This entry looks for a formation energy of -1.1369 eV/atom, to within 0.0100 eV/atom, among 8 crystals of space group P-3m1 that contain chlorine, calculating one candidate at a time with SevenNet-l3i5 in SevenNet. Known mean nearest-neighbour distances of the candidates, taken from earlier calculations:

```
candidate   mean nearest-neighbour distance (Å)
Li2AuCl3                                 2.6319
Rb2ZnCoCl6                               2.6777
RbAgCl2                                  2.9825
KTlCl2                                   3.2271
Rb2ZnPtCl6                               2.7048
K2NaCl3                                  3.0424
Rb2ZnCuCl6                               2.6804
Rb2ZnNiCl6                               2.6519
```

Within crystals of space group P-3m1 that contain chlorine, earlier results mostly pair a larger mean nearest-neighbour distance with a lower formation energy. The selection follows this. Starting with K2NaCl3, the result is -1.9386 eV/atom. Since this falls short, a candidate with a smaller mean nearest-neighbour distance is chosen: Li2AuCl3 (2.6319 Å), which returns -1.1369 eV/atom. Close enough to -1.1369 eV/atom. This crystal is the one, found after two runs.